The pressure required for a chosen mean nearest-neighbour distance in CdHgTeSe (R3m)

The problem is to find the pressure at which the mean nearest-neighbour distance of CdHgTeSe (R3m) reaches 2.762 Å, within 0.003 Å. Calculations with RPBE in GPAW are used to answer it. Runs may be carried out at 0, 1, 2 and 3 GPa, and at no other settings.

We begin at 0 GPa, which yields 2.789 Å. As the value found so far is too high and pressure usually brings the atoms closer together, the search continues with 1 GPa. The result at this setting is 2.764 Å. The result therefore meets the target within the tolerance. In total, two runs were needed.